We want the strain along [010] under uniaxial stress at which ZrTiTa2Si4 (Pmm2) has a mean nearest-neighbour distance of 2.6108 Å, give or take 0.0009 Å. The runs below use MACE-MPA-0 in MACE. The choice is limited to -1.5, -0.75, 0, +0.75 and +1.5 %, so any answer has to be one of those.

The first run, at +1.5 %, gives 2.6292 Å. At this point the result is too high. The physics helps here: stretching a crystal usually moves its atoms apart. So 0 % is the sensible next step, and it returns 2.6199 Å. The linear estimate through the last two runs is about −1.47 %. Running the nearest setting, −1.5 %, gives 2.6110 Å. That is within the tolerance, so the search stops here.